To find which of 10 crystals that contain selenium reaches a shear modulus of 27.65 GPa (within 1.00 GPa), candidates were run one by one with PET-MAD-S 1.6 in UPET 0.3.1.

Known values of the volume per atom, from earlier calculations, are as follows.

| candidate | volume per atom (Å³) |
|---|---|
| Hg4TeSe3 (Cm) | 31.2 |
| Sc8TeSe7 (C2/m) | 21.0 |
| Sc4Te3Se (C2/m) | 24.2 |
| Ge3SnSe8 (P-4) | 28.9 |
| Mg4TeSe2S (I-42m) | 27.0 |
| In2Cu2SeS3 (C2) | 22.0 |
| Y2Nb2SeSN4 (P-6m2) | 15.3 |
| MgZn4Cd3Se3S5 (Cm) | 23.2 |
| ZnCd4SeS4 (Cm) | 24.7 |
| Cd2Sn2Te3Se (C2/m) | 29.0 |

For crystals that contain selenium, earlier results link a larger volume per atom to a lower shear modulus in most cases. The choice of candidates follows that trend. A first calculation for ZnCd4SeS4 returns 18.04 GPa. Too low. Moving to a smaller volume per atom, the next candidate is Sc8TeSe7 (21.0 Å³), which gives 48.06 GPa. On a linear estimate, the target corresponds to a volume per atom of about 23.5 Å³. Running MgZn4Cd3Se3S5, the closest remaining candidate at 23.2 Å³, gives 21.60 GPa. From the last two results, a linear estimate calls for a volume per atom of roughly 22.7 Å³. Next is In2Cu2SeS3, with 22.0 Å³, returning 23.29 GPa. After four runs, the search ends without a candidate. The guiding rule and the data collected place the required volume per atom between 21.0 Å³ and 22.0 Å³, and no remaining untried candidate lies there. Closest result: In2Cu2SeS3, with 23.29 GPa.